Among 11 crystals that contain iodine, we seek one with a volume per atom of 36.86 Å³ ± 1.00 Å³, computing candidates in turn with PBEsol using VASP. The table gives the known mean atomic mass of every candidate.

```json
[
  {"candidate": "BaSrPI", "structure": "R3m", "mean atomic mass (u)": 96},
  {"candidate": "Cu3IO", "structure": "Pm-3m", "mean atomic mass (u)": 67},
  {"candidate": "Au2IO3", "structure": "R-3m", "mean atomic mass (u)": 95},
  {"candidate": "MgZnPI", "structure": "P3m1", "mean atomic mass (u)": 62},
  {"candidate": "Cs2AuSbI6", "structure": "P4/mmm", "mean atomic mass (u)": 135},
  {"candidate": "CsAg2I3", "structure": "Cmcm", "mean atomic mass (u)": 122},
  {"candidate": "NaInI2O6", "structure": "Pc", "mean atomic mass (u)": 49},
  {"candidate": "ZnI2O6", "structure": "P2_1", "mean atomic mass (u)": 46},
  {"candidate": "Fe2PI", "structure": "R-3m", "mean atomic mass (u)": 67},
  {"candidate": "Li4IN", "structure": "R-3m", "mean atomic mass (u)": 28},
  {"candidate": "LaIO", "structure": "P4/nmm", "mean atomic mass (u)": 94}
]
```

Guided by earlier results, in which crystals that contain iodine with a higher mean atomic mass mostly show a larger volume per atom, the search proceeds accordingly.

1. The calculation begins with Cs2AuSbI6 and yields 41.19 Å³.
2. This is too high, so a crystal with a lower mean atomic mass follows: CsAg2I3 (122 u), giving 38.59 Å³.
3. Since the value lies above the target, we turn to BaSrPI, whose mean atomic mass is lower at 96 u. It gives 36.25 Å³.

This crystal is the one sought, and the search ends.